The target is a minimum optical phonon frequency of 88.7 cm⁻¹ for GeTe (R3m), with a tolerance of 2.0 cm⁻¹. The setting varied is biaxial strain in the (0001) plane. Each run is a PBEsol calculation in GPAW 26.7.0. Runs are available only at -2, -1, 0, +1 and +2 %.

The first run, at 0 %, gives 73.2 cm⁻¹. The value lies below the target. A second point is needed. At +2 %, the result is 38.8 cm⁻¹. A straight line through the last two runs reaches the target at about −0.9 %. The nearest available setting is −1 %. It gives 85.0 cm⁻¹. Not far enough yet. The next setting is −2 %, further in the same direction. It gives 94.8 cm⁻¹. The target of 88.7 cm⁻¹ is bracketed by −2 % and −1 %. These are adjacent settings. Neither result lies within the tolerance. −1 % gives the closest value, 85.0 cm⁻¹. On a straight line between the two, the target is reached at about −1.4 %.